The question is which of 13 films with (001) faces has an ionisation energy of 3.2 eV, within 0.2 eV. It is answered by calculating the ionisation energy of the candidates one by one, with r2SCAN in VASP. From earlier calculations, the mean nearest-neighbour distance is already available for every candidate. These values are shown below.

```
candidate     crystal structure    film  mean nearest-neighbour distance (Å)
HfO2(001)              P4_2/mnm   4.8 Å                                 1.98
PbF2(001)                  Pnma   7.6 Å                                 2.35
CuP2(001)                P2_1/c  13.7 Å                                 2.20
YWN3(001)                  C2/c   5.8 Å                                 1.94
KTcO4(001)               I4_1/a  12.6 Å                                 1.89
TiO2(001)                P2_1/c   5.0 Å                                 1.82
MgInBr3(001)               Pnma   7.6 Å                                 2.73
Ag2CO3(001)              P2_1/m   9.8 Å                                 1.57
MoO2(001)                 Fd-3m   8.1 Å                                 1.94
YN(001)               rock salt   7.4 Å                                 2.37
KHgS(001)                  C2/m  14.2 Å                                 2.84
NaBF4(001)                 Cmcm   6.9 Å                                 1.54
RhSbS(001)                P2_13   6.0 Å                                 2.38
```

The choice of candidates can be guided by earlier results for films with (001) faces. In those, the ionisation energy was mostly lower when the mean nearest-neighbour distance was larger.

The search is started with HfO2(001). Its ionisation energy comes out as 5.0 eV. The value is too high. The next candidate is therefore YN(001), whose mean nearest-neighbour distance of 2.37 Å is larger, and 3.3 eV is found for it. The crystal that was sought has thus been found.